The task is to identify which of 12 crystals of space group C2/m that contain oxygen reaches a lattice parameter a of 10.350 Å within 0.100 Å. Calculations with PBE+D4 in CP2K treat one candidate at a time.

The following table gives the known mean atomic mass of every candidate.

| candidate | mean atomic mass (u) |
|---|---|
| CuPH2O2 | 21 |
| BaBiO3 | 79 |
| In3Au5O4 | 116 |
| Li2CO3 | 12 |
| GaInO3 | 47 |
| LiPH2O2 | 12 |
| In3Cu5O4 | 61 |
| Mg3Zn2O5 | 28 |
| GaBiO3 | 65 |
| AgPH2O2 | 29 |
| Na2CO3 | 18 |
| NaLiCO3 | 15 |

Within crystals of space group C2/m that contain oxygen, earlier results link a higher mean atomic mass to a larger lattice parameter a in most cases. The candidates are chosen accordingly.

The first candidate is Li2CO3, with a lattice parameter a of 8.522 Å. This result is too low, so the next candidate has a higher mean atomic mass: In3Cu5O4, with 61 u. It gives 10.250 Å. The crystal therefore meets the requirement, and no further candidate is examined.